### Searching crystals that contain potassium for a chosen minimum direct gap

We look for a crystal among 10 crystals that contain potassium whose minimum direct gap is 2.305 eV, within 0.080 eV. The minimum direct gap is calculated with PBEsol, using the unnamed code, for one candidate after the other. For each candidate we already have the mean nearest-neighbour distance from previous calculations:

```
candidate                 mean nearest-neighbour distance (Å)
KIO3 (P6_3)                                            1.9806
K2TaNbO6 (R3m)                                         2.1000
K2TaNbO6 (P4/mmm)                                      2.1568
K2BiSbO4 (C2)                                          2.1961
KLuTe2 (R-3m)                                          3.1270
KTaO3 (cubic perovskite)                               2.1577
K2TaNbO6 (Fm-3m)                                       2.1581
K2TaNbO6 (Cm)                                          2.0960
KAlO2 (P4_12_12)                                       1.9942
KInP2S7 (C2)                                           2.2048
```

Among crystals that contain potassium, earlier results suggest that the minimum direct gap is mostly smaller when the mean nearest-neighbour distance is larger. The search makes use of this trend.

We begin with KAlO2. Its minimum direct gap comes out as 3.841 eV. That is too high. Moving to a larger mean nearest-neighbour distance, we take KInP2S7, whose mean nearest-neighbour distance is 2.2048 Å. Its result is 2.061 eV. From a linear estimate, a mean nearest-neighbour distance of about 2.1759 Å should hit the target. Of the remaining crystals, K2TaNbO6 (Fm-3m) is closest at 2.1581 Å, and its result is 1.797 eV. The result for K2TaNbO6 (Fm-3m) moved away from the target, against the rule of thumb. So the mean nearest-neighbour distance is not all that counts. The search goes on. Since the result is below the target, we look for a smaller mean nearest-neighbour distance. K2TaNbO6 (Cm), at 2.0960 Å, gives 2.293 eV. That is close enough to 2.305 eV, and the search among the crystals is complete.